We determine the strain along [100] under uniaxial stress at which the uniaxial stress of TaNbP2 (Imm2) reaches −2.850 GPa to within 0.300 GPa, using MACE-MPA-0 calculations in MACE. The search is restricted to the discrete settings -1, -0.5, +0.5 and +1 %.

A first run is performed at +1 % and gives 2.968 GPa.
The result to date is too high. It is established that more stretching needs more tensile stress, so the search continues with −0.5 %, for which a value of −1.511 GPa is obtained.
A linear estimate from the two latest runs gives approximately −0.95 %. Running at the nearest available setting, −1 %, yields −3.051 GPa.
The target of −2.850 GPa is reached at −1 %, where the value is −3.051 GPa. In total, three runs were needed.